**A target density among crystals that contain nitrogen**

Target: a density of 7.5 g/cm³, within 0.4 g/cm³. Candidates: 11 crystals that contain nitrogen. Each is calculated in turn with LDA in the unnamed plane-wave code. Known mean atomic mass of the candidates:

```
candidate    structure  mean atomic mass (u)
ScAl7N8           P3m1                    22
AlN                 P1                    20
LuN          rock salt                    94
W3N4             Pm-3m                    87
GaN          rock salt                    42
TaN           wurtzite                    97
GaAl3N4             Pm                    26
AlN          rock salt                    20
Cu3N         ReO3 type                    51
Zr2SbN          P4/mmm                    80
AlN        zinc blende                    20
```

For crystals that contain nitrogen, earlier results link a higher mean atomic mass to a higher density in most cases, which helps pick the next candidate. Starting with AlN (zinc blende) gives 3.3 g/cm³. Since the value is too low, Cu3N is tried next for its higher mean atomic mass of 51 u. It gives 6.6 g/cm³. The result falls short of the target, so a crystal with a higher mean atomic mass follows. W3N4, with 87 u, gives 14.1 g/cm³. That is too high, so the next candidate has a lower mean atomic mass: Zr2SbN, at 80 u. It gives 7.2 g/cm³. A match. Search finished after four runs.